Calculations with optB88-vdW in SIESTA are used to identify, among 8 crystals of the Cu3Au type, a crystal with a longitudinal speed of sound of 6.91 km/s, within 0.08 km/s. Candidates are taken one at a time. Values of mean nearest-neighbour distance from earlier calculations are available for all candidates and are given below.

```
candidate  mean nearest-neighbour distance (Å)
Pt3Pb                                     2.93
Pt3Sn                                     2.89
Al3Co                                     2.69
CoPt3                                     2.75
Al3Rh                                     2.76
TiPd3                                     2.77
TiPt3                                     2.79
TiZn3                                     2.76
```

The choice was guided by a trend found in earlier results for crystals of the Cu3Au type: where the mean nearest-neighbour distance is larger, the longitudinal speed of sound is mostly lower.

1. Starting with Pt3Sn, the calculated value is 4.01 km/s.
2. To raise the result, a candidate with a smaller mean nearest-neighbour distance is selected: Al3Co (2.69 Å), giving 6.88 km/s.

This crystal is therefore the one sought.